Adjusting the pressure to reach a target volume per atom in Au (fcc)

Here it is shown how the pressure can be found at which the volume per atom of Au (fcc) equals 16.291 Å³ to within 0.050 Å³. Each run is a calculation with EAM in LAMMPS 22 Jul 2025. Runs are restricted to a fixed set of settings, namely 0, 3, 6 and 12 GPa.

At 12 GPa, the first run gives 15.866 Å³.
A value that is too low has been obtained. As pressure lowers the volume per atom, the next run is made at 3 GPa. This run yields 16.568 Å³.
A linear estimate from the last two runs puts the target at about 6.6 GPa. Since the nearest setting that can be used is 6 GPa, the next run is made there. It gives 16.314 Å³.
The difference from the target, 16.291 Å³, is now within the tolerance, so the search can be ended.